## A beginner's guide to choosing among crystals that contain aluminium by band gap

Our question: among 14 crystals that contain aluminium, which one has a band gap of 4.8 eV, to within 0.2 eV? Each candidate is calculated separately with HSE06 in VASP 6.6.1. The geometry of each crystal comes from an earlier relaxation with PBEsol, a separate method. We already have the mean atomic mass for all the candidates, as listed here.

| candidate | mean atomic mass (u) |
|---|---|
| NaAlH4 (I4_1/a) | 9.0 |
| CsAlSiO4 (C2) | 36.0 |
| AlBN2 (R-3m) | 16.5 |
| AlGaIn2N4 (Cm) | 47.8 |
| AlBN2 (R3m) | 16.5 |
| Al3Ga3AsP5 (P3m1) | 43.3 |
| ScAl3N4 (P-43m) | 22.7 |
| RbAlO2 (Fd-3m) | 36.1 |
| Al5GaAs3N3 (P3m1) | 39.3 |
| AlGa2InAs2P2 (Pm) | 61.6 |
| SrZrAl2O6 (R32) | 32.9 |
| AlB3N4 (P3m1) | 14.4 |
| Sc4Al2GaInN8 (Cmmm) | 33.1 |
| AlGa3SbP3 (P3m1) | 56.4 |

For crystals that contain aluminium, earlier results suggest that a higher mean atomic mass usually goes with a smaller band gap. This helps us decide which candidate to try.

The first candidate is AlGa3SbP3, and its band gap comes out as 0.3 eV. Since the value falls short, we look for a lower mean atomic mass. ScAl3N4 has 22.7 u, and its result is 4.5 eV. To bring the value up toward the target, we try AlBN2 (R-3m), with a lower mean atomic mass of 16.5 u. The result is 3.9 eV. This is a reminder that a rule of thumb can fail: AlBN2 (R-3m) took us further from the target. The mean atomic mass is not the only factor, so we keep searching. Since the value falls short, we look for a lower mean atomic mass. NaAlH4 has 9.0 u, and its result is 5.8 eV. If the mean atomic mass and the result were linked by a straight line, the target would sit at about 12.9 u. We choose AlB3N4, whose mean atomic mass of 14.4 u is closest, and get 4.9 eV. This lies within the tolerance, so the search ends with this crystal.